The question is which of 10 sheets that contain zirconium has an energy above the bulk of 0.22 J/m², within 0.01 J/m². I calculated the energy above the bulk with MACE-MPA-0+D3(BJ) in MACE, one candidate at a time.

The table below lists the mean nearest-neighbour distance of each candidate, as known from earlier calculations.

```
candidate	form	mean nearest-neighbour distance (Å)
ZrHf4Se10	single layer	2.679
ZrSnS4	4 layers	2.568
ZrBrN	3 layers	2.358
ZrHf2TiBr4N4	single layer	2.283
ZrTiN2Cl2	single layer	2.216
ZrHf2Se4S2	single layer	2.600
CeZrS2O2	single layer	2.370
ZrHf2Se6	2 layers	2.669
ZrSeS	4 layers	2.604
ZrSn2Se3S3	2 layers	2.606
```

Looking at earlier results for sheets that contain zirconium, those with a larger mean nearest-neighbour distance tend to have a higher energy above the bulk. I used that to pick candidates. First up: CeZrS2O2, with an energy above the bulk of 0.29 J/m². Too high. Moving to a smaller mean nearest-neighbour distance, the next candidate is ZrHf2TiBr4N4 (2.283 Å), which gives 0.20 J/m². That's too low, so next is a crystal with a larger mean nearest-neighbour distance: ZrBrN, at 2.358 Å. It gives 0.22 J/m². This one meets the target of 0.22 J/m², so the search ends here after three runs.